The target was a volume per atom of 16.1 Å³, with a tolerance of 0.2 Å³, and the candidates were 9 crystals of space group Immm. Each run used r2SCAN in the unnamed code and covered a single candidate. The mean atomic mass of each candidate was already known and was listed in the table below.

```json
[
  {"candidate": "CsO", "mean atomic mass (u)": 74},
  {"candidate": "ZrTi2C3", "mean atomic mass (u)": 37},
  {"candidate": "Ti2NbVO8", "mean atomic mass (u)": 31},
  {"candidate": "TiSi2", "mean atomic mass (u)": 35},
  {"candidate": "Mg3ZnF8", "mean atomic mass (u)": 24},
  {"candidate": "CoIr2Si6", "mean atomic mass (u)": 68},
  {"candidate": "HfVSn2O8", "mean atomic mass (u)": 50},
  {"candidate": "Ti3VO8", "mean atomic mass (u)": 27},
  {"candidate": "Na3ClF2", "mean atomic mass (u)": 24}
]
```

Among crystals of space group Immm, earlier results showed that the volume per atom was mostly larger where the mean atomic mass was higher. The search followed this trend. We began with Mg3ZnF8 and obtained 11.0 Å³. Since the value was below the target, the search moved to a higher mean atomic mass with HfVSn2O8, at 50 u, which gave 11.7 Å³. The value lay below the target, so the search moved to a higher mean atomic mass. For CsO, with 74 u, the calculation gave 26.3 Å³. Being too high, the result led to the choice of CoIr2Si6, a crystal with a lower mean atomic mass of 68 u, which yielded 14.2 Å³. The search was closed after four runs. Based on what had been computed and on the rule that steered the choice of candidates, a mean atomic mass between 68 u and 74 u was expected for the wanted crystal. No untried candidate fell between those bounds. The result nearest to the goal was 14.2 Å³, obtained for CoIr2Si6.